We look for the share of P replaced by N that gives TaNbP2 (C2) a mean nearest-neighbour distance of 2.2716 Å, within 0.0200 Å. Each run is a PBEsol calculation in VASP. The available settings are 0, 33.3, 66.7, 83.3 and 100 %. No other values can be used.

Run 1 is at 33.3 %. We get 2.3834 Å.

The value is too high. We do not yet know the direction. A second run at 0 % gives 2.5134 Å.

We draw a straight line through the last two results. It meets the target at about 62 %. We run at 66.7 %, the closest setting we have, and get 2.2614 Å.

This lies within the tolerance. The search took three runs.